A target density and where to find it among crystals of space group R3m

Among 12 crystals of space group R3m, one is sought whose density is 6.226 g/cm³ within 0.200 g/cm³. Calculations with PBE+D3(BJ) in GPAW 26.7.0 are run on one candidate after another.

The candidates and their known mean atomic mass are as follows.

| candidate | mean atomic mass (u) |
|---|---|
| AlAuPCl | 72.6 |
| Bi2Sb2Se3S3 | 99.5 |
| WTeSe | 130.1 |
| Bi2Te2S | 141.0 |
| InTlSe3 | 111.2 |
| LuTlPI | 134.3 |
| MgCuPBr | 49.7 |
| CaMgPCl | 32.7 |
| MoAsI | 99.3 |
| NiPtSe2 | 102.9 |
| MoSe2 | 84.6 |
| TaNbMo2O11 | 42.8 |

In earlier results for crystals of space group R3m, the density was mostly higher where the mean atomic mass was higher. This helps decide which candidate to try. For NiPtSe2, the first candidate, the calculation gives 9.679 g/cm³. The last result sits above the target. Next comes MgCuPBr, with its lower mean atomic mass of 49.7 u, and it gives 4.131 g/cm³. The linear estimate is a mean atomic mass of about 69.8 u. AlAuPCl, whose mean atomic mass is 72.6 u, comes nearest and gives 6.255 g/cm³. This crystal meets the target, and we stop.